Among 15 crystals of two elements, I looked for one with a band gap of 3.91 eV to within 0.20 eV. The calculations were done with PBEsol0 in VASP, one candidate at a time. The structures used here come from an earlier relaxation with PBE, not with the method used for these values. The table below gives the known mean atomic mass of each candidate.

\begin{tabular}{lrr}
\hline
candidate & structure & mean atomic mass (u) \\
\hline
K2S & antifluorite & 36.8 \\
TiO2 & fluorite & 26.6 \\
TiO2 & Pbcn & 26.6 \\
SnO2 & rutile & 50.2 \\
TiO2 & P4\_2/mnm & 26.6 \\
Si7Sn & P-43m & 39.4 \\
K2Se & antifluorite & 52.4 \\
AlN & wurtzite & 20.5 \\
HgS & wurtzite & 116.3 \\
GaAs & wurtzite & 72.3 \\
SnO2 & Pbcn & 50.2 \\
TiO2 & Pbca & 26.6 \\
MgTe2 & Pa-3 & 93.2 \\
TiO2 & Pnma & 26.6 \\
SrTe2 & Pa-3 & 114.3 \\
\hline
\end{tabular}

Earlier results for crystals of two elements show that those with a higher mean atomic mass mostly have a smaller band gap, so I used that to guide the choice.

Starting with K2Se, the result was 3.58 eV.

The result lies below the target. The next candidate was SnO2 (Pbcn), with a lower mean atomic mass of 50.2 u, and it gave 3.27 eV.

The result for SnO2 (Pbcn) did not follow the rule of thumb and moved away from the target. The mean atomic mass is clearly not the only thing that matters, so I kept going. Since the result is below the target, I moved to a lower mean atomic mass and took K2S (36.8 u), which gave 3.89 eV.

That matches the target of 3.91 eV within the tolerance, so this is the crystal I was looking for. It took three runs to find it.